At which biaxial strain in the (110) plane does the volume per atom of NbVO4 (P-42_1m) come to 10.39 Å³, within 0.03 Å³? Calculations with PBEsol in VASP 6.6.1 answer this. The data set covers -2.4, -1.6, -0.8 and 0 % and no intermediate settings.

At 0 %, the starting run gives 10.75 Å³.

So far the result is too high, and stretching a crystal usually gives it more volume. This points to -1.6 % as the next setting. It gives 10.48 Å³.

The last two runs, joined by a straight line, point to about -2.13 %. The nearest setting available is -2.4 %, and it gives 10.34 Å³.

Neither -2.4 % nor -1.6 % gives a result within the tolerance, even though these neighbouring settings enclose the target of 10.39 Å³. The better of the two is -2.4 %, at 10.34 Å³. A linear estimate between them puts the target at about -2.11 %.